A Young's modulus of 39.2 GPa, to within 3.0 GPa, is the aim of a search among 12 crystals that contain arsenic. Candidates are calculated one at a time with PET-MAD-S 1.6 in UPET. For each candidate, the mean nearest-neighbour distance from earlier calculations is shown in the table.

```
candidate	structure	mean nearest-neighbour distance (Å)
ZnGeAsP	R3m	2.3449
BaSrHgAs2	P3m1	3.0290
Al4AsP3	Pmm2	2.3822
GaIn3Sb2As2	P3m1	2.6218
Ga5As2P2N	R3m	2.2618
Al3AsP2	Imm2	2.3850
CsY2AsC	P4mm	2.7368
Lu2Sc2AsP3	I4/mmm	2.7164
Al2In3Sb4As	Cm	2.6538
Al2GaBAs4	P3m1	2.3128
Na2Mg2SbAs	Pmma	2.8430
AlInAsP	Pmm2	2.4911
```

Earlier results for crystals that contain arsenic show that a larger mean nearest-neighbour distance mostly goes with a lower Young's modulus. This is used to guide the choice.

1. The search starts with Ga5As2P2N, giving 116.1 GPa.
2. The value lies above the target. The next candidate, CsY2AsC, has a larger mean nearest-neighbour distance (2.7368 Å) and yields 40.2 GPa.

This crystal is therefore the one sought, and the search is ended.